Calculations in the unnamed plane-wave code with r2SCAN give the c-axis lattice thermal conductivity at 300 K of one candidate at a time. The search covers 11 crystals of space group I-4m2. The target is 9.68 W/(m K), within 1.00 W/(m K). Known beforehand is the mean atomic mass of each candidate:

```
candidate	mean atomic mass (u)
MgZn4O5	36.6
AlGa2In2P5	55.1
Ga3In2Sb5	104.8
Mg2Zn2CdS5	45.2
Ga3In2As5	81.3
Zn3Be2SeS4	42.1
GaIn2Bi3	154.4
AlGa4N5	37.6
GaIn2SbAs2	95.2
MgZn4Te5	92.4
Al2In3N5	46.8
```

For crystals of space group I-4m2, earlier results help. When the mean atomic mass is higher, the c-axis lattice thermal conductivity at 300 K is mostly lower. The choice follows this trend.

For Zn3Be2SeS4, the first candidate, the calculation gives 15.34 W/(m K). Above target, so the search turns to a higher mean atomic mass. AlGa2In2P5 has 55.1 u and gives 23.93 W/(m K). For AlGa2In2P5, the value went the wrong way. So mean atomic mass alone does not decide the result. We continue. Since the result is too high, MgZn4Te5 comes next. Its mean atomic mass of 92.4 u is higher. The calculation gives 9.05 W/(m K). The result matches 9.68 W/(m K) within the tolerance. The search among the crystals stops here.